I am looking for a crystal among 14 crystals of three elements whose formation energy is -1.10 eV/atom, give or take 0.10 eV/atom. Each candidate is calculated separately with PBEsol in the unnamed code. For each candidate I already have the mean atomic mass:

| candidate | structure | mean atomic mass (u) |
|---|---|---|
| LiWO3 | R-3c | 47.8 |
| FeCo2Pt4 | R-3m | 136.3 |
| CaSnO3 | R-3 | 41.4 |
| Na3W4O12 | Im-3m | 52.4 |
| CaSO4 | Cmcm | 22.7 |
| Ge5Sn3Sb4 | P2 | 100.5 |
| Li2MgP | Pnma | 17.3 |
| Al6Cu5Rh | Pmmm | 48.5 |
| In3P2N | P3m1 | 70.1 |
| IrRu3O8 | Immm | 52.0 |
| B4Sb3As | Amm2 | 60.4 |
| Ga2SbP | Pm | 73.0 |
| In2CO | R-3m | 64.4 |
| Ti5Al4Cu | P4/mmm | 41.1 |

For crystals of three elements, earlier results link a higher mean atomic mass to a higher formation energy in most cases. That guided which candidate I took.

For Ge5Sn3Sb4, the first candidate, I get 0.13 eV/atom.

The value lies above the target, which points to a lower mean atomic mass. The next candidate is In2CO, with 64.4 u, and it yields 0.04 eV/atom.

That is too high, so the next candidate should have a lower mean atomic mass. I chose CaSO4, whose mean atomic mass is 22.7 u. It gives -2.31 eV/atom.

From the last two runs, a straight line reaches the target at a mean atomic mass of about 44.2 u. I took CaSnO3 (41.4 u), the nearest one left, and got -2.34 eV/atom.

The rule of thumb fails for CaSnO3, whose result is further from the target. I note that mean atomic mass is not decisive and go on. Since the result is below the target, I picked a crystal with a higher mean atomic mass: B4Sb3As, at 60.4 u. It gives 0.31 eV/atom.

A straight line through the last two results puts the target at a mean atomic mass of about 50.3 u. Of the remaining candidates, IrRu3O8 comes nearest (52.0 u), and it gives -1.07 eV/atom.

That matches the target of -1.10 eV/atom, and the search ends after six runs.